Using r2SCAN in VASP, we search for the biaxial strain in the (010) plane that brings the mean nearest-neighbour distance of AlGa3As3P (Cm) to 2.419 Å, accepting any result within 0.001 Å. We can run the calculation at 0, +0.8, +1.6 and +2.4 %, but not at settings between these values.

The search begins at +2.4 %, with a result of 2.436 Å. Our current value was too high. Physics helps here: stretching a crystal usually moves its atoms apart. That fixes the side of the next setting, +0.8 %, and the run there gave 2.419 Å. The value is within the tolerance, and we stopped the search at this point, after two runs in total.